The question here is which of 13 films with (101) faces reaches an ionisation energy of 4.578 eV, within 0.100 eV. Candidates are calculated one after the other with PBEsol, using VASP.

For each candidate, the mean nearest-neighbour distance is already known from previous calculations. These values are listed below.

| candidate | crystal structure | film | mean nearest-neighbour distance (Å) |
|---|---|---|---|
| Gd2SeO2(101) | I4/mmm | 3.6 Å | 2.28 |
| HfO2(101) | – | 9 Å, O at the surface | 2.06 |
| GaTlTe2(101) | I4/mcm | 5.3 Å | 2.79 |
| TiO2(101) | I4_1/amd | 10.5 Å | 1.86 |
| Hf3S2O4(101) | – | 9 Å, S at the surface | 2.24 |
| Nd2TeO2(101) | I4/mmm | 3.8 Å | 2.36 |
| NaReO4(101) | I4_1/a | 9.8 Å | 1.86 |
| Na4SeS(101) | P4/mmm | 15.3 Å | 2.84 |
| Sc2BiSeBrO3(101) | – | 7 Å, Se at the surface | 2.13 |
| InTe(101) | I4/mcm | 5.4 Å | 2.88 |
| Ti2SeO3(101) | – | 10 Å, Se at the surface | 1.93 |
| BaZn2As2(101) | I4/mmm | 11.7 Å | 2.66 |
| Bi2SeO2(101) | I4/mmm | 11.1 Å | 2.35 |

Among films with (101) faces, earlier results suggest that the ionisation energy mostly falls as the mean nearest-neighbour distance rises. The search uses this to choose the next candidate.

The search begins with TiO2(101), which gives 7.533 eV.

To bring the result down, the search picks a crystal with a larger mean nearest-neighbour distance: BaZn2As2(101) (2.66 Å). It gives 4.453 eV.

Too low, so the next choice is Nd2TeO2(101), whose mean nearest-neighbour distance is smaller (2.36 Å). The result is 3.026 eV.

With Nd2TeO2(101), the result went the wrong way. This shows that the mean nearest-neighbour distance is not the only factor, and the search continues from here. To bring the result up, the search picks a crystal with a smaller mean nearest-neighbour distance: Ti2SeO3(101) (1.93 Å). It gives 6.368 eV.

By a linear estimate from the last two results, the target corresponds to a mean nearest-neighbour distance near 2.16 Å. The closest remaining candidate is Sc2BiSeBrO3(101) (2.13 Å), which yields 6.274 eV.

Too high, so the next choice is Bi2SeO2(101), whose mean nearest-neighbour distance is larger (2.35 Å). The result is 4.599 eV.

This crystal meets the target of 4.578 eV, which ends the search.